The question now is at which strain along [001] under uniaxial stress the density of NbCoCu (Imma) reaches 8.988 g/cm³, to within 0.004 g/cm³. I answer it with r2SCAN calculations in the unnamed code. I can only run the calculation at -2.4, -1.2, 0 and +1.2 %, so I will restrict the search to these settings.

The first run, at 0 %, gives 8.942 g/cm³.

Since the value is too low and stretching a crystal usually lowers its density, I shift to -2.4 %. The result there is 8.989 g/cm³.

This is close enough to the target of 8.988 g/cm³, and the search ends after two runs.

Interpolating between the runs, I would expect exactly 8.988 g/cm³ at about -2.35 %.